Finding the strain along [0001] under uniaxial stress that gives Hf3Si3N8 (R3) a chosen volume per atom

Using PBE in VASP, we look for the strain along [0001] under uniaxial stress at which Hf3Si3N8 (R3) has a volume per atom of 11.92 Å³, give or take 0.01 Å³. Runs are limited to 0, +0.75, +1.5 and +2.25 %, and no other setting can be chosen.

The search begins with a run at 0 %, which gives 11.84 Å³. So far the result is too low, and stretching a crystal usually gives it more volume. The search therefore moves to +1.5 %, on the side that corrects this, and obtains 11.92 Å³. With that, the target is reached within the tolerance and the workflow stops.